# A crystal with a chosen shear modulus among crystals with the rock-salt structure

Target: a shear modulus of 20.22 GPa, within 5.00 GPa. The candidates are 10 crystals with the rock-salt structure. Their shear modulus is calculated one by one with PET-OMat-S in UPET. Each candidate already has a calculated mean nearest-neighbour distance. The values are as follows.

\begin{tabular}{lr}
\hline
candidate & mean nearest-neighbour distance (Å) \\
\hline
MnTe & 2.88 \\
NbC & 2.25 \\
TlI & 3.56 \\
TaAs & 2.64 \\
SnP & 2.80 \\
CdTe & 3.07 \\
SiC & 2.03 \\
YS & 2.76 \\
InP & 2.77 \\
LaO & 2.58 \\
\hline
\end{tabular}

The candidates are crystals with the rock-salt structure. For such crystals with the rock-salt structure, earlier results link a larger mean nearest-neighbour distance with a lower shear modulus in most cases. The choice relies on this link.

The search starts with LaO. The result is 49.38 GPa. Too high. The next pick is YS, whose mean nearest-neighbour distance is larger, at 2.76 Å. The result is 27.66 GPa. A linear estimate from the last two results points to a mean nearest-neighbour distance near 2.82 Å. The closest candidate left is SnP, with 2.80 Å. Its result is 40.96 GPa. With SnP, the result drifted away from the target. So the mean nearest-neighbour distance is only a rough guide. The search goes on. Being too high, the result pointed to a crystal with a larger mean nearest-neighbour distance. That was MnTe, at 2.88 Å, with a result of 22.76 GPa. The match is found. The search ends here, after four runs.